# Finding the thickness of a film with (11-20) faces that gives Mg4TeSe3 (R3m) a chosen minimum direct gap

The question: at which thickness of a film with (11-20) faces does the minimum direct gap of Mg4TeSe3 (R3m) reach 2.318 eV, within 0.010 eV? Calculations with PBE in VASP answer it. Runs are available only at 4.3, 6.5, 8.7 and 10.8 Å.

First run: at 6.5 Å, the result is 2.351 eV.

This value is too high. One run does not show which way to go. So a second run is made at 8.7 Å, and it gives 2.322 eV. This meets the target within the tolerance. The search took two runs.